Searching among crystals of two elements for a chosen volume per atom

There are 12 crystals of two elements to choose from, and the target is a volume per atom of 16.3 Å³, within 0.5 Å³. Each candidate gets its own B3LYP calculation in the unnamed code. The mean atomic mass of every candidate is already known and is listed below.

\begin{tabular}{lr}
\hline
candidate & mean atomic mass (u) \\
\hline
HfO2 (fluorite) & 70 \\
TaTe (CsCl type) & 154 \\
BN (zinc blende) & 12 \\
TiAl (CsCl type) & 37 \\
TiSe (CsCl type) & 63 \\
HfN (zinc blende) & 96 \\
InP (rock salt) & 73 \\
LiCl (rock salt) & 21 \\
SnSe (zinc blende) & 99 \\
TiAs (CsCl type) & 61 \\
MgO (WC type) & 20 \\
TaO (P6/mmm) & 98 \\
\hline
\end{tabular}

Earlier results for crystals of two elements show that those with a higher mean atomic mass mostly have a larger volume per atom as well, which helps guide the choice.

The first candidate is InP, and its volume per atom comes out as 21.8 Å³.

Since the value is above the target, TiAl follows, its mean atomic mass of 37 u being lower. It returns 16.3 Å³.

This is the crystal the search was looking for, found after two runs.